For W3Si5Ge (Fmm2), we searched for the pressure at which the lattice parameter c equals 7.8240 Å to within 0.0050 Å, using PBEsol as implemented in the unnamed plane-wave code. Only the settings 0, 2.5, 5, 7.5 and 10 GPa are accessible in these calculations.

We started at 0 GPa, which gives 7.8746 Å. Our value is too high. We know that pressure usually shortens the lattice parameters, so the next setting to try is 5 GPa, and it yields 7.8263 Å. With this, the target of 7.8240 Å is met within the tolerance, and the search is finished after two runs.